Here the question is which of 13 crystals that contain potassium gives a maximum zone-centre phonon frequency without LO shift of 1324.3 cm⁻¹. A deviation of 40.0 cm⁻¹ is allowed. The maximum zone-centre phonon frequency without LO shift is calculated candidate by candidate, using MACE-MPA-0+D3(BJ) in MACE.

For each candidate, the mean atomic mass is known in advance. It is shown below.

```
candidate   structure  mean atomic mass (u)
KNa2AgO2         I4mm                    37
KBaTiNbO6       F-43m                    41
KNO2             Imm2                    21
K4NiPtH4       P4/mmm                    41
KLiNb2O6           R3                    33
KLaHf2O6        I-42m                    63
K2NaNb3Se9       P3m1                    73
KLaRu2O6         Amm2                    48
K2SrH2Br2      P4/mmm                    47
KScHf2O6         Amm2                    54
KLaZr2O6         Pmm2                    46
KScSn2O6       P4/mmm                    42
KLiSe2       P6_3/mmc                    51
```

Among crystals that contain potassium, a higher mean atomic mass mostly goes with a lower maximum zone-centre phonon frequency without LO shift. Earlier results show this. We use it to pick the next candidate.

The first candidate is K2NaNb3Se9. Its maximum zone-centre phonon frequency without LO shift comes out at 279.3 cm⁻¹. This lies below the target. A lower mean atomic mass should help. KScSn2O6 is taken next, with a mean atomic mass of 42 u. The result is 808.6 cm⁻¹. Too low. The next candidate needs a lower mean atomic mass. That is KLiNb2O6, at 33 u. Its result is 879.9 cm⁻¹. The value is too low. The next crystal, KNO2, has a lower mean atomic mass: 21 u. It gives 1301.4 cm⁻¹. This crystal meets the target of 1324.3 cm⁻¹. The search is complete.